For TiTe2 (CdI2 type), we want the biaxial strain in the (0001) plane at which its density equals 6.26 g/cm³ within 0.01 g/cm³. Runs with r2SCAN+rVV10 in VASP 6.6.1 settle this. The settings available for the runs were -2.4, -1.6, -0.8 and 0 %, and no others.

Our first run is at -0.8 %, and it comes out at 6.18 g/cm³. The value so far is too low. Since stretching a crystal usually lowers its density, the next setting should lie on the side that corrects this, so we try -1.6 %, which gives 6.22 g/cm³. A linear estimate from the last two runs puts the target near -2.40 %, so we run at -2.4 %, the closest setting available, and get 6.26 g/cm³. That is close enough to the target of 6.26 g/cm³, and the search stops after three runs.